The aim is to find which of 11 crystals of four elements has a mean nearest-neighbour distance of 2.430 Å, to within 0.040 Å. The mean nearest-neighbour distance is calculated with PBE in the unnamed plane-wave code, one candidate at a time. The search is guided by the mean atomic mass, known for all candidates and given below.

| candidate | structure | mean atomic mass (u) |
|---|---|---|
| Cs3Rb2Ca2As3 | Imm2 | 87.5 |
| Zr2SiGeO8 | Cmm2 | 34.3 |
| MgZrTlAg | F-43m | 106.9 |
| Al2In2AsP3 | Amm2 | 56.4 |
| ScAlIn2N4 | Pmm2 | 44.7 |
| SrIr2PbO6 | Pmn2_1 | 77.5 |
| MgCd2CuO4 | P3m1 | 47.1 |
| Ti3TaSi6Ge2 | C2 | 53.2 |
| AlIn4Sb3As2 | R3m | 100.1 |
| Ca2NbBiO6 | Amm2 | 47.8 |
| Zr2Ge2TeO | P4mm | 78.6 |

Among crystals of four elements, a higher mean atomic mass has mostly gone with a larger mean nearest-neighbour distance in earlier results, and the choice of candidates is guided by this.

The search starts with Zr2SiGeO8, which gives 1.890 Å.

That falls short, so the next candidate is Al2In2AsP3, with a higher mean atomic mass of 56.4 u. The calculation gives 2.456 Å.

This is the crystal sought, as its value is close enough to 2.430 Å.